At which pressure does the lattice parameter b of TaVMoO8 (Cm) reach 3.7478 Å, within 0.0030 Å? Calculations with MACE-MPA-0 in MACE answer this. Only the settings 0, 2.5, 5, 7.5 and 10 GPa are available for a run, and the search stays within them.

Starting at 0 GPa, we find 3.8079 Å.

The current result is too high. Since pressure usually shortens the lattice parameters, the next run moves to 2.5 GPa, which gives 3.7933 Å.

From a straight line through the last two points, the target lies at about 10.3 GPa. The nearest setting, 10 GPa, gives 3.7466 Å.

The search ends here, since the result matches 3.7478 Å within the tolerance.